The volume per atom of PrCd3 (R-3m) should come to 24.63 Å³, within 0.04 Å³. The biaxial strain in the (0001) plane that achieves this is sought with PET-OMat-S in UPET. Runs are possible only at -1, 0, +1 and +2 %.

A first calculation at 0 % returns 24.92 Å³.

The value so far is too high. Since stretching a crystal usually gives it more volume, the next setting is -1 %. It gives 24.66 Å³.

Here the search ends, since the result is within the tolerance.